We searched for the pressure that brings the volume per atom of LiZnSb (P6_3mc) to 18.33 Å³ within 0.09 Å³, calculating each setting with r2SCAN in GPAW. The available runs are restricted to 0, 1.5, 3 and 6 GPa, and intermediate settings were not computed.

A first calculation at 0 GPa yields 20.16 Å³. The value so far is too high, and since pressure lowers the volume per atom, the next run moved to 3 GPa, which gave 19.13 Å³. A linear estimate from the last two runs points to about 5.3 GPa. We used 6 GPa, as near to this as possible, and found 18.34 Å³. At 6 GPa we obtain 18.34 Å³, close enough to 18.33 Å³, and the search is complete after three runs.